The question here is at which strain along [010] under uniaxial stress the mean nearest-neighbour distance of ThO2 (Pnma) reaches 2.3389 Å, within 0.0004 Å. Calculations with PBEsol in VASP 6.6.1 answer it. Keep in mind that we can only run the calculations at -2, -1, 0, +1 and +2 %, so the answer has to be one of those settings.

A first run at 0 % gives 2.3311 Å. This is below the target. With only one point it is not clear in which direction to move, so I tried +1 % next, which gives 2.3247 Å. Drawing a straight line through the last two results puts the target at roughly -1.2 %. The closest setting I could use is -1 %, and it gives 2.3380 Å. The value moved toward the target, though not far enough. Going further, to -2 %, gives 2.3390 Å. This result is within the tolerance, which ends the search.

Below are all the runs described above, listed in the order I made them.

| strain (%) | mean nearest-neighbour distance (Å) |
|---|---|
| 0 | 2.3311 |
| 1 | 2.3247 |
| -1 | 2.3380 |
| -2 | 2.3390 |